**Exercise: finding a wanted bulk modulus among crystals of two elements**

Exercise: search 10 crystals of two elements for a bulk modulus of 265 GPa. The tolerance is 6 GPa. We calculate one candidate at a time with revPBE in VASP. We already know the volume per atom for every candidate from earlier calculations. They are collected in the following table.

| candidate | structure | volume per atom (Å³) |
|---|---|---|
| VC | rock salt | 9.120 |
| Ge5C3 | P-43m | 15.023 |
| ZrC | rock salt | 13.206 |
| HfZn2 | cubic Laves | 16.911 |
| TaZn2 | cubic Laves | 15.245 |
| TiN | rock salt | 9.747 |
| ScN | rock salt | 11.720 |
| CoSi2 | fluorite | 12.956 |
| ZrN | rock salt | 12.272 |
| TiC | rock salt | 10.327 |

Earlier results give us a guide for crystals of two elements. In them, the volume per atom and the bulk modulus mostly move in opposite directions. So a larger volume per atom points to a lower bulk modulus.

A first calculation for ZrC yields a bulk modulus of 216 GPa. We are below the target. We therefore move to a smaller volume per atom. The candidate ScN has 11.720 Å³ and gives 191 GPa. For ScN, the value went the wrong way. So the volume per atom does not fully determine the outcome. The search goes on. We are below the target. We therefore move to a smaller volume per atom. The candidate VC has 9.120 Å³ and gives 297 GPa. We draw a straight line through the last two results. It reaches the target near a volume per atom of 9.905 Å³. The closest candidate left is TiN (9.747 Å³), which gives 269 GPa. That is close enough to 265 GPa. This crystal is our answer.